Finding a crystal with a chosen formation energy among crystals of three elements

Using LDA in VASP, we work through 17 crystals of three elements, one at a time, in search of a formation energy of -0.5440 eV/atom within 0.1000 eV/atom. Each candidate comes with a known mean atomic mass, collected in the table below.

```
candidate         mean atomic mass (u)
Zn6SnO8 (Fm-3m)                   42.6
ZrNb4N5 (I4/mmm)                  53.3
Ta6CN2 (P312)                    125.1
Cu2AgSn (F-43m)                   88.4
Zr6VTe2 (P-62m)                   94.8
ZrCuGe2 (P4/nmm)                  75.0
Li6NiCl8 (Fm-3m)                  25.6
ScHF2 (P4/mmm)                    21.0
Ti2Se3S (P3m1)                    60.8
In3Ni2Au (Cmmm)                  109.8
CsGe3P3 (Pmc2_1)                  63.4
TaBiO4 (Cmcm)                     75.7
AlNi4Ge3 (Im-3m)                  60.0
AlBN2 (P-62m)                     16.5
Ag2RhIr (P3m1)                   127.7
InAlN2 (P3m1)                     42.5
Nb2GeC (P3m1)                     67.6
```

Earlier results establish a rule that holds for crystals of three elements: the mean atomic mass and the formation energy mostly rise together. This rule steers the search.

For the first candidate, ZrNb4N5, the calculation yields -1.5829 eV/atom.

The value falls short of the target, so we move to Cu2AgSn, whose mean atomic mass of 88.4 u is higher. It gives 0.1230 eV/atom.

A linear estimate from the last two results places the target near a mean atomic mass of 74.7 u. The nearest remaining candidate is ZrCuGe2 (75.0 u), which yields -0.5756 eV/atom.

With this value within the tolerance, the search has found its crystal after three runs.